The target is a lattice parameter c of 10.4131 Å for In2CuAu4Sn (Pmm2), with a tolerance of 0.0100 Å. The pressure is varied between runs, each calculated with PBEsol in VASP. At settings other than 0, 4, 8, 12 and 16 GPa, no runs could be done.

Starting at 12 GPa, one obtains 10.3371 Å. It is known that pressure usually shortens the lattice parameters. With the current value too low, the search therefore moves to 4 GPa, where the result is 10.4789 Å. A linear estimate from the last two results places the target near 7.7 GPa. The run is made at 8 GPa, the closest available setting, and yields 10.4105 Å. With this value the tolerance is met, and the search is complete.

For reference, the complete sequence of runs is given below.

```
pressure (GPa)    c (Å)
12              10.3371
4               10.4789
8               10.4105
```